We look for the biaxial strain in the (001) plane that brings the strain normal to the plane of Fe2Ni3Pd3 (Pm) to 0.6 % within 0.1 %, using PBEsol in VASP. Runs are possible at -1.5, -0.75, +0.75 and +1.5 %, and at no other setting.

A first run at +0.75 % returns −0.5 %. We know that a crystal that is stretched in a plane usually gets thinner across it. With the current value too low, this points to −0.75 %, which yields 0.6 %. That is close enough to the target 0.6 %, and the search ends. It takes two runs in total.